Among 15 crystals of space group Amm2, which one reaches a density of 4.3 g/cm³ within 0.4 g/cm³? r2SCAN calculations in VASP 6.6.1 test one candidate at a time.

The table lists the known mean atomic mass of every candidate.

| candidate | mean atomic mass (u) |
|---|---|
| Al3InN4 | 31 |
| Ti3Al8Mo | 38 |
| PdPt3Si2 | 125 |
| ZrHfTi6N8 | 42 |
| Si4GeC3 | 28 |
| RuW3Mo2 | 141 |
| TiMoSi4 | 43 |
| NiPdGe | 79 |
| KLaHf2O6 | 63 |
| W3MoO12 | 52 |
| Hf2Ta3N5 | 97 |
| ZnCdSn4O10 | 51 |
| Nb2Al3CuRu4 | 73 |
| TiTaNb2Co4 | 81 |
| GeSnO3 | 48 |

For crystals of space group Amm2, earlier results link a higher mean atomic mass to a higher density in most cases. The choice of the next candidate follows this trend. The search starts with TiTaNb2Co4, which gives 9.9 g/cm³. The value is too high. With a lower mean atomic mass of 31 u, Al3InN4 is next and gives 4.5 g/cm³. Its result meets the target of 4.3 g/cm³ within the tolerance, and the search among the crystals ends.